## Tuning the lattice parameter a of Ga3In2P5 (R3m) by pressure

We seek the pressure that brings the lattice parameter a of Ga3In2P5 (R3m) to 3.970 Å, within 0.005 Å, using PET-OMAD-S calculations in UPET 0.3.1. Runs can be made only at 0, 2, 4 and 6 GPa.

Starting at 2 GPa: 3.932 Å. The value is too low. Given that pressure usually shortens the lattice parameters, the appropriate next setting is 0 GPa. The run with 0 GPa gives 3.968 Å. This is close enough to the target, and the search ends here after two runs.